The biaxial strain in the (010) plane at which the mean nearest-neighbour distance of Si6Ge3Sn2C (P1) reaches 2.2384 Å, within 0.0010 Å, was determined by calculations with PBEsol in the unnamed plane-wave code. Runs can only be carried out at the following settings: 0, +1, +2 and +3 %.

At +3 %, the first run gave 2.2481 Å.
Because the result so far was too high and stretching a crystal usually moves its atoms apart, +1 % was chosen next. It gave 2.2304 Å.
A straight line through the last two results gives about +1.9 % for the target. The nearest available setting is +2 %, which gave 2.2388 Å.
At +2 %, the value of 2.2388 Å meets the target. The search took three runs.

All runs described above are listed below in the order in which they were made.

```
strain (%)	mean nearest-neighbour distance (Å)
3	2.2481
1	2.2304
2	2.2388
```